Aim: find among 11 point defects in crystals that contain aluminium one whose substitution energy is 0.9 eV, within 0.2 eV. Candidates are run one by one with PBE in VASP.

Values of distance to the site's neighbours already calculated for the candidates:

| candidate | crystal structure | defect | mean distance to neighbours (Å) |
|---|---|---|---|
| AlGaInP3 | Imm2 | Se-doped, cell of 30 atoms | 2.643 |
| Al2Ga3P5 | R3m | Ge-doped, cell of 30 atoms | 2.445 |
| Al3GaInN5 | R3m | Hg-doped, cell of 40 atoms | 2.233 |
| Sc5AlN6 | C2/m | C-doped, cell of 24 atoms | 2.267 |
| Al2O3 | C2/m | Hg-doped, cell of 30 atoms | 2.261 |
| Al4W | Cm | Si-doped, cell of 30 atoms | 2.775 |
| Al8CoCuRu2 | P4/mmm | Fe-doped, cell of 48 atoms | 2.500 |
| Li2Al3AgO6 | C2/m | Zn-doped, cell of 36 atoms | 2.107 |
| AlAs | zinc blende | Cd-doped, cell of 54 atoms | 2.623 |
| Al5InN6 | Cm | Sn-doped, cell of 36 atoms | 2.148 |
| ZnAl4Cu | I422 | Cd-doped, cell of 24 atoms | 2.780 |

As a guide: in earlier results for point defects in crystals that contain aluminium, a larger distance to the site's neighbours usually came with a lower substitution energy. The calculation for Sn-doped Al5InN6, the first candidate, gives 4.8 eV. Above target, hence a candidate with a larger distance to the site's neighbours: Cd-doped AlAs, with 2.623 Å, giving 1.6 eV. A straight line through the last two results puts the target at a distance to the site's neighbours of about 2.727 Å. Of those left, Si-doped Al4W (2.775 Å) is nearest, and it gives 0.0 eV. On a straight line through the last two results, the target would lie at a distance to the site's neighbours of roughly 2.690 Å. Among the remaining candidates Se-doped AlGaInP3 comes closest, with 2.643 Å. It gives 0.6 eV. Stopping here. The target was 0.9 eV, and the results together with the guiding rule put the distance to the site's neighbours between 2.623 Å and 2.643 Å. No candidate still to be tried falls within that window. The nearest we got was Se-doped AlGaInP3's value of 0.6 eV.